To find which of 9 crystals of space group R3m that contain fluorine reaches a formation energy of -2.006 eV/atom within 0.050 eV/atom, we ran rev-vdW-DF2 calculations in VASP, one candidate at a time.

The mean atomic mass was already known for every candidate and is listed below.

| candidate | mean atomic mass (u) |
|---|---|
| NiBrF | 52.53 |
| Ga2PF | 47.35 |
| KScH2F2 | 20.68 |
| CuBiNF | 76.38 |
| TlSbPF | 94.03 |
| ScAuH2F2 | 46.99 |
| ScInH2F2 | 33.30 |
| NaScH2F2 | 17.99 |
| ScCuH2F2 | 24.75 |

For crystals of space group R3m that contain fluorine, earlier results indicated that the formation energy is mostly higher where the mean atomic mass is higher. The choice was guided by this.

1. The first candidate was NiBrF, and its formation energy came out as -1.021 eV/atom.
2. Too high. The next candidate, NaScH2F2, had a lower mean atomic mass of 17.99 u and came out at -1.975 eV/atom.

This crystal met -2.006 eV/atom, which ended the search after two runs.